Looking among crystals that contain scandium for one with the wanted effective hole mass

The question here is which of 8 crystals that contain scandium has an effective hole mass of 0.95 mₑ, within 0.02 mₑ. The effective hole mass is calculated with revPBE in FLEUR MaX-R8.1, one candidate at a time. These values were computed on structures that had already been relaxed with PBE.

Here is the band gap of each candidate, as known from earlier calculations:

| candidate | band gap (eV) |
|---|---|
| Sc3InN4 (C2/m) | 1.0 |
| YScAlN3 (C2/c) | 0.6 |
| YScAl2O6 (R32) | 4.0 |
| ScAlO3 (R-3c) | 4.0 |
| ScAlIn2N4 (P2/m) | 0.8 |
| ScInN2 (R-3m) | 1.9 |
| Sc3InN4 (Cmmm) | 0.8 |
| Y2ScAlN4 (P2/m) | 0.3 |

Earlier results for crystals that contain scandium show that those with a larger band gap mostly have a larger effective hole mass, so I used that to guide the choice.

1. First came ScInN2. Its effective hole mass came out at 0.42 mₑ.
2. Since the result is below the target, I moved to a larger band gap and took YScAl2O6 (4.0 eV), which gave 0.96 mₑ.

That matches the target of 0.95 mₑ within the tolerance, so this is the crystal I was looking for. It took two runs to find it.